Target density for Ti2VWO8 (C222): scan of strain along [010] under uniaxial stress

Calculations with PBEsol in VASP determine the strain along [010] under uniaxial stress that brings the density of Ti2VWO8 (C222) to 5.48 g/cm³ within 0.01 g/cm³. Of all settings, only 0, +1.2, +2.4 and +3.6 % can be used for runs.

At 0 %: 5.58 g/cm³. It is known that stretching a crystal usually lowers its density. With the value too high, this favours +1.2 %, which gives 5.54 g/cm³. The step helped but not enough. Continuing to +2.4 % gives 5.51 g/cm³. A straight line through the last two results points to about +3.6 %. The nearest setting, +3.6 %, gives 5.48 g/cm³. That matches 5.48 g/cm³ within tolerance, and the search stops here, after four runs.